The task is to find the biaxial strain in the (100) plane at which B3PN2 (I-4m2) has a longitudinal speed of sound of 13.901 km/s, within 0.040 km/s. Calculations with PBEsol in Quantum ESPRESSO 7.5 provide the answer. You can run the calculation only at -2, -1, 0, +1 and +2 %.

Run one uses 0 % and returns 13.570 km/s. The value is below the target. A single run gives no direction, so you try −2 % next and get 13.902 km/s. The value is within the tolerance, and the search ends after two runs. The interpolated setting for exactly 13.901 km/s is about −1.99 %.